Here we search among crystals. There are 9 crystals that contain aluminium to choose from. We want a band gap of 0.637 eV (within 0.080 eV). Each calculation uses VASP 6.6.1 with HSE06+D3(BJ) and covers one candidate. All structures had already been relaxed with PBE. The calculations here used those structures.

We already know the mean atomic mass for every candidate. Here it is:

| candidate | structure | mean atomic mass (u) |
|---|---|---|
| AlInBi2 | P-4m2 | 140 |
| Al2AsP | P-4m2 | 40 |
| AlIn5Sb6 | P3m1 | 111 |
| Al2GaAsP2 | P3m1 | 43 |
| AlP | zinc blende | 29 |
| Al3Ga3BiAs5 | P3m1 | 73 |
| AlIn2As2P | I-4m2 | 73 |
| Al4Sb2AsP | Pm | 57 |
| AlInSbAs | Pmm2 | 85 |

For crystals that contain aluminium, past results show a trend. When the mean atomic mass is higher, the band gap is mostly smaller. We let this guide the search.

The first candidate is AlIn2As2P. Its band gap comes out at 1.249 eV.

Too high, so the next pick has a higher mean atomic mass. That is AlInSbAs, at 85 u, and it comes out at 0.665 eV.

We have found the crystal we were looking for. The search is over.